The aim is to identify one of 12 crystals of space group P2 with a band gap of 4.32 eV, accurate to 0.20 eV, and PBEsol calculations in VASP are carried out candidate by candidate. The geometries entering these calculations stem from an earlier relaxation with PBE. The following table records the mean atomic mass, already known for every candidate.

| candidate | mean atomic mass (u) |
|---|---|
| GeBiSbTe4 | 130.54 |
| HfSiGeO6 | 41.69 |
| TiSiO4 | 23.32 |
| InGeBiTe4 | 129.55 |
| ZrSiO4 | 30.55 |
| ZrMoSi4 | 49.92 |
| Y2Sc2AlIn3N8 | 46.95 |
| HfTi3Si6Ge2 | 52.99 |
| TaNbMoSi6 | 59.81 |
| ZrSiGeO6 | 31.99 |
| SiGeSnO6 | 35.05 |
| ZrTi2GeO8 | 32.30 |

Among crystals of space group P2, earlier results indicate that a higher mean atomic mass mostly goes together with a smaller band gap, which served as a guide in selecting the next candidate. Calculated first, Y2Sc2AlIn3N8 has a band gap of 1.06 eV. Since the target is undershot, the next candidate is ZrSiO4, whose mean atomic mass is lower at 30.55 u, and it returns 4.88 eV. Drawing a straight line through the two most recent results places the target at a mean atomic mass of roughly 32.95 u, which leads to ZrTi2GeO8 (32.30 u) and a result of 2.62 eV. The value lies below the target, which points to a candidate whose mean atomic mass is lower. For ZrSiGeO6, with 31.99 u, the result is 4.38 eV. The crystal thus satisfies the requirement, and the search concluded after four runs.